# Pressure as a means of setting the lattice parameter c of YGa5Co (P4/mmm)

At which pressure does the lattice parameter c of YGa5Co (P4/mmm) come to 6.6453 Å, within 0.0060 Å? This question is addressed by r2SCAN calculations performed with the unnamed code. No settings other than 0, 1.5, 3 and 6 GPa were included in the calculations.

A first run is performed at 0 GPa and gives 6.7638 Å. The result to date is too high. It is established that pressure usually shortens the lattice parameters, so the search continues with 3 GPa, for which a value of 6.7018 Å is obtained. A linear estimate from the two latest runs gives approximately 5.7 GPa. Running at the nearest available setting, 6 GPa, yields 6.6482 Å. The target of 6.6453 Å is reached at 6 GPa, where the value is 6.6482 Å. In total, three runs were needed.